# A search among crystals that contain oxygen for a chosen volume per atom

I sought, among 12 crystals that contain oxygen, a crystal with a volume per atom of 16.52 Å³ within 0.60 Å³. The volume per atom was computed with PBE in VASP 6.6.1, one candidate at a time.

To guide the search, I use the mean atomic mass, which is known for all candidates and given below.

```
candidate           mean atomic mass (u)
B3O (P6_3/mcm)                        12
Sn2Bi3O3 (P4/mmm)                    114
TbSbO4 (F-43m)                        57
Lu4ZrO (Cmmm)                        135
GdO (P1)                              87
Bi2Te2O (I4/mmm)                     138
Zr2Ta3O2 (P-3m1)                     108
Zr3O2 (P-3m1)                         61
MgBe2Te2O (P6/mmm)                    52
La3YO2 (P4/mmm)                       90
Be2CdO3 (P6/mmm)                      30
InCdS2O (P4/mmm)                      61
```

Among crystals that contain oxygen, a higher mean atomic mass has mostly gone together with a larger volume per atom in earlier results, and I let this guide my choice. A first calculation, for Lu4ZrO, gives 23.61 Å³. Too high. The next choice is therefore La3YO2, with a lower mean atomic mass of 90 u. Its result is 22.35 Å³. As the value is too high, I went on to TbSbO4, whose mean atomic mass of 57 u is lower. The calculation gives 12.46 Å³. Since the value falls short of the target, the next candidate should have a higher mean atomic mass. I chose GdO (87 u) and obtained 19.68 Å³. This is too high, so I turned to a crystal with a lower mean atomic mass: Zr3O2, whose mean atomic mass is 61 u. It gives 16.28 Å³. This crystal is the one sought, and five runs were enough to find it.